**Finding the biaxial strain in the (0001) plane at which Li2ZrF6 (P-31m) reaches a wanted mean nearest-neighbour distance**

At which biaxial strain in the (0001) plane does the mean nearest-neighbour distance of Li2ZrF6 (P-31m) reach 2.0018 Å, within 0.0010 Å? We answer this with SCAN calculations in GPAW. Runs can be performed at -1, -0.5, 0, +0.5 and +1 %, but not at any intermediate setting.

The first calculation, at 0 %, yields 2.0065 Å.

The value we have is too high, and stretching a crystal usually moves its atoms apart. This places the next run at -1 %, which returns 1.9963 Å.

A linear estimate from the last two results points to about -0.46 %, so we run at -0.5 % and obtain 2.0013 Å.

The result falls within the tolerance, and no further runs are needed.